# Selection from crystals that contain bromine by volume per atom

Which of 10 crystals that contain bromine has a volume per atom of 14.499 Å³, within 0.800 Å³, is examined here with r2SCAN in VASP 6.6.1, the volume per atom being calculated for one candidate at a time.

Each candidate's mean atomic mass, already known, is given in the table below.

```
candidate	structure	mean atomic mass (u)
KPbBr3	Pnma	97.2
TiSnBr6	Fm-3m	80.8
LaB2BrO4	P-1	38.1
RbKIBr	P4/mmm	82.8
CsKBr2	P-3m1	83.0
K2PdBr3Cl	Amm2	65.7
MgBrF	P6_3/mmc	41.1
KLi3Br4	Pm-3m	47.4
Ga2AsBr	Pmn2_1	73.6
K3MoBr6	Fm-3m	69.3
```

The choice of candidates was guided by earlier results for crystals that contain bromine, according to which those with a higher mean atomic mass mostly show a larger volume per atom.

The search is begun with K3MoBr6, giving 36.006 Å³.

This result is too high, so a crystal with a lower mean atomic mass is taken next: LaB2BrO4, with a mean atomic mass of 38.1 u. It gives 14.119 Å³.

The target of 14.499 Å³ is reached within the tolerance, and the search was completed after two runs with this crystal.